At what share of Ge replaced by Hf would the lattice parameter a of Si3Ge3N8 (Pm) reach 7.81 Å, within 0.04 Å? Calculations with PBEsol in VASP were used to find out. Only a fixed set of settings was available for the simulations: 0, 33.3, 66.7 and 100 %.

Starting at 66.7 %, the calculation returned 8.50 Å. The value was above the target, but one run gave no direction, so the next was made at 33.3 %, giving 7.92 Å.

That step went the right way but not far enough, so the next run was at 0 %, further on. It gave 7.82 Å. With that, the target of 7.81 Å was met, and the search stopped.

For reference, the runs appear below in the sequence in which they were performed.

```
share replaced (%),a (Å)
66.7,8.50
33.3,7.92
0,7.82
```